Screening crystals of space group P3m1 for a target volume per atom

The task is to find, among 9 crystals of space group P3m1, a crystal whose volume per atom is 26.2 Å³ within 0.5 Å³. We use PBE in VASP and calculate one candidate after the other. The table below lists the mean atomic mass of each candidate, which is already known.

```
candidate  mean atomic mass (u)
Mg2Si3N                   24.48
Zn4BeO                    47.76
Ga2Ge2Se3                 74.52
La3AlN4                   62.47
LuPbSe3Br                116.50
Cd2HgS3                   86.93
BC7                       11.86
ZnBe4Se                   30.07
Li2AlO                    14.22
```

Among crystals of space group P3m1, earlier results show the volume per atom mostly rising with the mean atomic mass: a higher mean atomic mass usually means a larger volume per atom. This guides the search.

We start with Li2AlO. Its volume per atom is 12.9 Å³. Too low. Next is Cd2HgS3, whose mean atomic mass is higher, at 86.93 u. Its result is 26.4 Å³. We are within the tolerance now, so the search stops here with this crystal after two runs.